For GeO2 (rutile) we are looking for the share of Ge replaced by Ti that gives a lattice parameter c of 2.9131 Å, with a tolerance of 0.0060 Å. The calculations use rigid-ion Morse in LAMMPS. The settings we can run are 0, 25, 50, 75 and 100 %, and those are the only ones available to us.

Starting at 100 %, we get 3.0047 Å. Since the first run sat at one end of the range and its value was already too high, there is only one direction left to go. So we move to 75 %, which gives 2.9733 Å.

If we draw a straight line through the last two points, it hits the target near 27 %. So we run at 25 %, the closest available setting, and get 2.9109 Å. That falls within the tolerance, so we are done.